## Search among films with (11-20) faces for a given surface energy

Among 10 films with (11-20) faces, the search looks for a surface energy of 1.81 J/m², within 0.08 J/m². Each candidate is calculated in turn with SevenNet-0 in SevenNet.

The table lists the mean nearest-neighbour distance of every candidate, taken from earlier calculations.

```
candidate        crystal structure    film  mean nearest-neighbour distance (Å)
LiBiO3(11-20)                 R-3c   8.1 Å                               1.9786
TiNb3N4(11-20)               P-6m2   4.4 Å                               2.0620
MnCo(11-20)                WC type   7.3 Å                               2.4226
CdPbTeSe(11-20)                R3m   6.5 Å                               2.7727
Bi(11-20)                     R-3m  13.7 Å                               3.0827
NaCrSe2(11-20)                R-3m   5.6 Å                               2.5960
Al2TeC(11-20)                  R3m   7.3 Å                               2.0820
GaP(11-20)                wurtzite   3.8 Å                               2.3249
AlGaSbAs(11-20)               P3m1   8.5 Å                               2.5112
ScAlInN3(11-20)               P3m1   4.7 Å                               2.0412
```

Among films with (11-20) faces, a larger mean nearest-neighbour distance has mostly gone with a lower surface energy in earlier results, and the choice follows this.

The first candidate is NaCrSe2(11-20). Its surface energy comes out at 0.56 J/m². The result falls short, so the search moves to a smaller mean nearest-neighbour distance: ScAlInN3(11-20) (2.0412 Å) yields 1.84 J/m². That matches the target of 1.81 J/m², so this is the crystal sought. The search ends after two runs.